Value of the biaxial strain in the (10-10) plane for a chosen strain normal to the plane in Li2NbBiO6 (R3)

At which biaxial strain in the (10-10) plane does the strain normal to the plane of Li2NbBiO6 (R3) reach 0.589 %, within 0.100 %? PBE calculations in VASP 6.6.1 answer this. Calculations are available only at the following settings: -2, -1, +1 and +2 %.

The first run, at +1 %, gives -0.603 %. Because a crystal that is stretched in a plane usually gets thinner across it and the value so far is too low, -1 % is the setting to try next. It gives 0.646 %. This is within the tolerance, which ends the search after two runs.